The task is to find, among 13 crystals that contain palladium, one with a maximum zone-centre phonon frequency without LO shift of 180.3 cm⁻¹, to within 8.0 cm⁻¹. Each candidate is calculated separately with PBEsol in VASP 6.6.1. The table below lists the mean nearest-neighbour distance of each candidate, taken from earlier calculations.

| candidate | structure | mean nearest-neighbour distance (Å) |
|---|---|---|
| Pd3Si2 | P-6m2 | 2.479 |
| PdSb | NiAs type | 2.740 |
| ZrTiPd2Sn2 | P-4m2 | 2.687 |
| PdIr3 | Cu3Au type | 2.716 |
| In3NiPd | P3m1 | 2.680 |
| Pd2SiGe | P2_1 | 2.480 |
| TiPd2 | I4/mmm | 2.653 |
| CoPdSi2 | P2_1 | 2.379 |
| ZrPd2 | I4/mmm | 2.793 |
| TiAlPd2 | Heusler | 2.675 |
| NiPdSi2 | P4mm | 2.361 |
| ZrPdSi | Pnma | 2.560 |
| AgAuPd2 | Heusler | 2.732 |

Within crystals that contain palladium, the maximum zone-centre phonon frequency without LO shift has mostly been lower where the mean nearest-neighbour distance is larger, according to earlier results. This rule, limited to crystals that contain palladium, steers the choice of candidates. The first candidate is TiPd2, with a maximum zone-centre phonon frequency without LO shift of 213.5 cm⁻¹. The value is too high. A larger mean nearest-neighbour distance should help, so PdIr3 (2.716 Å) is next. Its result is 215.8 cm⁻¹. Contrary to the rule of thumb, PdIr3 takes the value further from the target. Clearly the mean nearest-neighbour distance is not the only factor, and we go on. Since the result lies above the target, we turn to a crystal with a larger mean nearest-neighbour distance. This is PdSb, at 2.740 Å, and it gives 204.8 cm⁻¹. Because this is too high, we try ZrPd2, which has a larger mean nearest-neighbour distance (2.793 Å), and obtain 181.8 cm⁻¹. This crystal meets the target of 180.3 cm⁻¹, and the search stops after four runs.